**Ge2N2O (Cmc2_1): reaching a target lattice parameter c by varying the share of Ge replaced by Si**

We vary the share of Ge replaced by Si for Ge2N2O (Cmc2_1). The goal is a lattice parameter c of 5.1221 Å, within 0.0100 Å. The calculations use r2SCAN in GPAW 26.7.0. Only a fixed set of settings is available. These are 0, 25, 50, 75 and 100 %.

At 50 %, the first run gives 4.9913 Å. Too low so far. A single run cannot show the direction. We therefore try 25 %, which gives 5.0581 Å. The last two runs give a linear estimate of about 1 %. The nearest available setting is 0 %. There we get 5.1269 Å. This result matches 5.1221 Å within the tolerance. So the search is complete.